**Screening crystals with the rock-salt structure by elastic constant C11**

This search asks which of 12 crystals with the rock-salt structure has an elastic constant C11 of 202.6 GPa, within 10.0 GPa. We calculate the elastic constant C11 with SevenNet-l3i5 in SevenNet 0.13.0, one candidate at a time.

Each candidate already has a mean nearest-neighbour distance from earlier calculations. The table collects these values.

| candidate | mean nearest-neighbour distance (Å) |
|---|---|
| GdSb | 3.1351 |
| YS | 2.7704 |
| GdAs | 2.9462 |
| AlN | 2.0318 |
| TiC | 2.1676 |
| YAs | 2.9192 |
| NbP | 2.5402 |
| NbAs | 2.6296 |
| ZrC | 2.3619 |
| GdBi | 3.2038 |
| GdP | 2.8638 |
| PbSe | 3.1101 |

For crystals with the rock-salt structure, earlier results link a larger mean nearest-neighbour distance to a lower elastic constant C11 in most cases, and the choice of the next candidate follows this trend.

For AlN, the first candidate, the calculation yields 390.5 GPa.

The result exceeds the target. We pick NbP, with a larger mean nearest-neighbour distance of 2.5402 Å, and obtain 351.3 GPa.

Too high, so we choose GdAs, whose mean nearest-neighbour distance is larger at 2.9462 Å. Its result is 154.4 GPa.

A linear estimate through the last two results gives a mean nearest-neighbour distance of about 2.8468 Å for the target. GdP, at 2.8638 Å, comes closest among those left and yields 174.6 GPa.

From a straight line through the last two points, the target lies at a mean nearest-neighbour distance near 2.7496 Å. The nearest remaining crystal, YS at 2.7704 Å, returns 197.6 GPa.

This is the crystal the search looks for, so the search stops.